Finding the biaxial strain in the (110) plane that gives LiNi2Sn (Heusler) a chosen volume per atom

The aim here is to find the biaxial strain in the (110) plane at which the volume per atom of LiNi2Sn (Heusler) reaches 13.44 Å³, to within 0.03 Å³. This was done with calculations using r2SCAN in the unnamed plane-wave code. For this part of the report, the only settings that could be modelled were -2, -1, 0, +1 and +2 %.

A first run was made at +1 %, and the result is 13.27 Å³. It is known that stretching a crystal usually gives it more volume. As the result up to this point was too low, this pointed towards +2 %, which gave 13.42 Å³. This is close enough to 13.44 Å³ to meet the tolerance, and so the search ended.